The study seeks the share of S replaced by Se at which GaAg2BS4 (I-4) has a longitudinal speed of sound of 4.9 km/s, within 0.1 km/s. We run PET-OMAD-S in UPET to find it. Runs are available at 0, 25, 75 and 100 % and at no other setting.

Our first run uses 100 % and returns 3.9 km/s. With the first run at an end setting already too low, the search continues in the one direction left open. It tries 25 % and obtains 4.4 km/s.

The last step goes the right way but not far enough, so we continue to 0 %. It gives 4.8 km/s. The value is close enough to the target, so the search concludes after three runs.